This search goes through 17 crystals of space group I4/mmm, calculating one entropy at 298 K at a time with PBEsol in VASP, until one comes within 1 J/(K·mol of atoms) of 18 J/(K·mol of atoms). The mean nearest-neighbour distance of each candidate is known from earlier calculations and is listed below.

```
candidate,mean nearest-neighbour distance (Å)
NbGa3,2.6675
Rb2HgO2,2.2869
Sr5CaBi2N2,2.7468
HfTi2N3,2.0894
CaRh2Ge2,2.5813
ZrTi2C3,2.1366
KCu2Se2,2.6246
BaFe2As2,2.5056
BaFe2P2,2.4054
Na2HgO2,2.1272
BaZn2P2,2.6361
Sc2GaN3,2.1527
ScAg2,2.8776
TaNi2,2.5693
SrPd2Si2,2.6235
HfNi2Si2,2.3650
CaPd2As2,2.6393
```

Among crystals of space group I4/mmm, earlier results suggest that the entropy at 298 K is mostly higher when the mean nearest-neighbour distance is larger. The search makes use of this trend. For Na2HgO2, the first candidate, the calculated entropy at 298 K is 29 J/(K·mol of atoms). That is too high. Moving to a smaller mean nearest-neighbour distance, we take HfTi2N3, whose mean nearest-neighbour distance is 2.0894 Å. Its result is 18 J/(K·mol of atoms). This result meets the tolerance, so this crystal is the one we wanted.